**A target band gap among crystals of space group Pnma**

Our search covers 13 crystals of space group Pnma. The target is a band gap of 2.217 eV with a tolerance of 0.100 eV. Each step is one calculation with HSE06@PBE in GPAW. A different method, r2SCAN, was used to relax the structures first.

Each candidate comes with a known mean atomic mass, as listed here.

```
candidate,mean atomic mass (u)
BaCl2,69.4
KBaI3,111.4
KPbBr3,97.2
BaO2,56.4
Cs2Se,114.9
PbHBrO,76.0
NaTaO3,50.4
SrHfO3,62.8
BiSeI,138.3
CaF2,26.0
Cs2ZnBr4,93.0
NaSbO3,38.5
BiSI,122.6
```

Earlier results for crystals of space group Pnma show that those with a higher mean atomic mass mostly have a smaller band gap. We use this to guide the choice.

First in line is BiSI. The calculated band gap is 2.623 eV. That is too high, so next we pick a crystal with a higher mean atomic mass: BiSeI, at 138.3 u. It gives 2.212 eV. That value is near enough to the target, and we stop here with this crystal.